Selecting from crystals that contain niobium by shear modulus

Which of these 14 crystals that contain niobium has a shear modulus of 76 GPa, within 5 GPa? We calculate the shear modulus with PET-OMAD-S in UPET 0.3.1, one candidate at a time.

From earlier calculations we already know the formation energy of every candidate. These values are collected in the following table.

```
candidate,structure,formation energy (eV/atom)
NbGe2,P6_222,-0.452
Nb8C5N,Cmmm,-0.731
Ti3NbSi8,Pmm2,-0.641
Zr3Nb2Al3,P6_3/mcm,-0.349
Li2Nb3TeS6,Amm2,-1.184
NbPt2Si3,Pmc2_1,-0.729
HfTa6NbC4,Cm,-0.646
Zr2Nb3C2N3,Cm,-1.209
Nb3CN2,C2/m,-1.020
TaNbSbAs,Imm2,-0.379
Ti3Ta2NbC6,P2/m,-0.866
NbW4,I4/mmm,-0.026
Ti2NbCN2,Imm2,-1.467
NbW2Mo,Imm2,-0.043
```

The search is guided by a trend seen in earlier results for crystals that contain niobium, where a higher formation energy mostly goes with a lower shear modulus.

1. The search starts at Nb3CN2, and the shear modulus we obtain is 132 GPa.
2. To bring the result down, we pick a crystal with a higher formation energy, namely TaNbSbAs at −0.379 eV/atom. The calculation gives 73 GPa.

This crystal meets the target of 76 GPa within the tolerance, so it is the one we were looking for. The search took two runs.